**Selection of films that contain cadmium by band gap**

This entry searches 10 films that contain cadmium for a band gap of 1.05 eV, within 0.05 eV. Each candidate is calculated in turn with PBEsol in VASP.

Earlier calculations give the mean nearest-neighbour distance of each candidate. They are listed below.

| candidate | crystal structure | film | mean nearest-neighbour distance (Å) |
|---|---|---|---|
| Zn2CdO3(010) | Imm2 | 5.0 Å | 1.924 |
| CdAg(110) | CsCl type | 7.0 Å | 2.862 |
| Cd5Ag3Au2(11-20) | – | 8 Å, Au at the surface | 2.813 |
| CdSe(10-10) | – | 11 Å, Se at the surface | 2.589 |
| Cd3Se2S(010) | Imm2 | 19.1 Å | 2.552 |
| MgCdTe2(11-20) | P3m1 | 9.1 Å | 2.751 |
| Cd5Se2S3(110) | – | 10 Å, Se at the surface | 2.510 |
| Cd3Ni(111) | Cu3Au type | 4.7 Å | 2.695 |
| Zn3CdO4(010) | Cm | 5.0 Å | 1.930 |
| CdAg3(0001) | P6_3/mmc | 7.1 Å | 2.896 |

Earlier results for films that contain cadmium show that a larger mean nearest-neighbour distance mostly goes with a smaller band gap. This guides the choice of candidates. First candidate: Zn3CdO4(010), with a band gap of 1.30 eV. This is too high. A crystal with a larger mean nearest-neighbour distance is next: Cd5Se2S3(110), with 2.510 Å. It gives 1.37 eV. The run for Cd5Se2S3(110) went the wrong way. The mean nearest-neighbour distance evidently does not settle the outcome by itself. Since the result exceeds the target, we turn to a larger mean nearest-neighbour distance and take Cd3Ni(111), with 2.695 Å, which gives 0.00 eV. By a straight line through the last two results, the target lies at a mean nearest-neighbour distance of about 2.553 Å. Among those not yet calculated, Cd3Se2S(010) is closest, with 2.552 Å. Its result is 1.02 eV. This crystal is the one sought. The search ends.